Searching among films with (11-20) faces for a crystal with a chosen surface energy

Which of 12 films with (11-20) faces has a surface energy of 0.63 J/m², to within 0.08 J/m²? The surface energy is calculated for one candidate after another with PET-MAD-S 1.6 in UPET 0.3.1. From earlier calculations, mean nearest-neighbour distance is already known for each candidate:

\begin{tabular}{lrrr}
\hline
candidate & crystal structure & film & mean nearest-neighbour distance (Å) \\
\hline
ZnCdPF(11-20) & P-6m2 & 4.0 Å & 2.2697 \\
Zr2TaSiC4(11-20) & P3m1 & 5.1 Å & 1.9960 \\
GaInAsN(11-20) & R3m & 3.8 Å & 2.0391 \\
AlCu(11-20) & R-3m & 6.9 Å & 2.5226 \\
CoPdO2(11-20) & R-3m & 7.0 Å & 1.8825 \\
YScAlN3(11-20) & P3m1 & 9.6 Å & 2.0460 \\
NaCu4Sb2(11-20) & R-3m & 6.4 Å & 2.5581 \\
K2PtC2(11-20) & P-3m1 & 5.2 Å & 2.0061 \\
ScVC2(11-20) & R-3m & 9.2 Å & 2.0113 \\
CdHgTeSe(11-20) & P3m1 & 4.5 Å & 2.6362 \\
Ca2NCl(11-20) & R-3m & 9.0 Å & 2.4380 \\
Cr2CO(11-20) & P-6m2 & 5.4 Å & 1.9156 \\
\hline
\end{tabular}

For films with (11-20) faces, earlier results indicate that surface energy mostly falls where mean nearest-neighbour distance is larger. The search uses this to pick candidates. A first calculation on AlCu(11-20) yields 1.39 J/m². Since the result is too high, CdHgTeSe(11-20) is chosen next for its larger mean nearest-neighbour distance of 2.6362 Å, and it gives 0.20 J/m². Next, NaCu4Sb2(11-20) is chosen, since its mean nearest-neighbour distance of 2.5581 Å lies nearest to the 2.5952 Å given by a straight line through the last two results. It gives 0.66 J/m². This crystal is the one that was looked for, and the search ends here.